We ask at which share of Si replaced by Sn the volume per atom of Si (I4/mmm) reaches 35.5 Å³, within 0.9 Å³. We answer this with r2SCAN calculations in VASP. Calculations are available only at 0, 25, 50, 75 and 100 %.

The first run, at 25 %, gives 24.7 Å³.

The result lies below the target. A second run at 50 % is needed to find the direction. It yields 28.6 Å³.

A linear estimate places the target near 94 %. The closest available setting is 100 %. The run gives 37.5 Å³.

The target lies between the results at 50 % and 100 %, so the next run is at 75 %, between the two. It gives 32.8 Å³.

The target of 35.5 Å³ lies between the results for 75 % and 100 %. These are neighbouring settings. Neither result lies within the tolerance. The closest is 100 %, with 37.5 Å³. Linear interpolation reaches the target at about 89 %.